Finding the strain along [100] under uniaxial stress that gives Tl2BiSbTe4 (C2/m) its desired volume per atom

The aim here is to find the strain along [100] under uniaxial stress at which Tl2BiSbTe4 (C2/m) attains a volume per atom of 35.914 Å³, to within 0.020 Å³. The answer comes from calculations with PET-OMat-S, run in UPET 0.3.1. Within this study, a crystal can be computed at -0.75, 0, +0.75 and +1.5 % only.

At 0 %, the starting point, the calculation returns 35.863 Å³. It is well established that stretching a crystal usually gives it more volume. As the current result was too low, the setting +0.75 % was the sensible next choice, and it returned 35.951 Å³. Between the neighbouring settings 0 % and +0.75 %, the results straddle 35.914 Å³, and neither is close enough to count as a success. Of the two, +0.75 % comes nearer, giving 35.951 Å³. A linear estimate places the target at roughly +0.43 %.